### Biaxial strain in the (001) plane required for a given density of LaScO3 (Pnma)

The question is which biaxial strain in the (001) plane brings the density of LaScO3 (Pnma) to 5.59 g/cm³, within 0.01 g/cm³. It is answered by PET-OMat-S calculations carried out with UPET 0.3.1. Runs are available at -2, -1, 0, +1 and +2 % and at no intermediate or further settings.

The run at 0 % is the first and gives 5.67 g/cm³.

So far the result is too high. From physics, stretching a crystal usually lowers its density. Accordingly, +2 % was run next, and it gave 5.55 g/cm³.

A linear estimate from the last two results gives about +1.3 %. The closest setting that can be used is +1 %, and it gives 5.61 g/cm³.

No available setting meets the target. The neighbouring settings +1 % and +2 % give results on either side of 5.59 g/cm³, both outside the tolerance. +1 % comes closest with 5.61 g/cm³, and linear interpolation places the target at about +1.3 %.